# Control of lattice parameter a in Ru (hcp) by share of Ru replaced by V

Problem: determine the share of Ru replaced by V that gives Ru (hcp) a lattice parameter a of 2.716 Å ± 0.002 Å. Method: GFN1-xTB, as run in tblite. Only the settings 0, 2.78, 4.17 and 6.25 % can be computed.

The first run, at 6.25 %, gives 2.700 Å.

Since the first run sat at the end of the available range and fell short of the target, the remaining candidates all lie on one side. 2.78 % is taken next and yields 2.717 Å.

Since this value is within the tolerance, no further run is needed. In total, the search took two runs.